The goal is a minimum direct gap of 4.2 eV, within 0.1 eV, among 10 crystals of space group P-3m1. We calculate candidates one by one with HSEsol in VASP. The crystal structures used here are relaxed beforehand with PBEsol.

The following table gives the mean atomic mass, known in advance, for each candidate.

| candidate | mean atomic mass (u) |
|---|---|
| ScAl2BiO6 | 40 |
| Mg3TeSe2 | 60 |
| Mg3As2 | 45 |
| Na2PtC2 | 53 |
| Al2InN3 | 35 |
| Y3ScO6 | 41 |
| LuIn2BiO6 | 71 |
| ScIn2BiO6 | 58 |
| ScAl3O6 | 22 |
| K2PtC2 | 59 |

Among crystals of space group P-3m1, a higher mean atomic mass mostly goes with a smaller minimum direct gap, according to earlier results. This guides which candidate we try.

The first candidate is LuIn2BiO6, and its minimum direct gap comes out as 3.2 eV.

The result is too low. Next comes K2PtC2, whose mean atomic mass is lower at 59 u, and it yields 1.5 eV.

For K2PtC2, the value goes the wrong way, which shows that the mean atomic mass is not all that counts. Since the value is too low, we try Al2InN3, which has a lower mean atomic mass (35 u). It gives 4.2 eV.

So this crystal is the one we look for, found after three runs.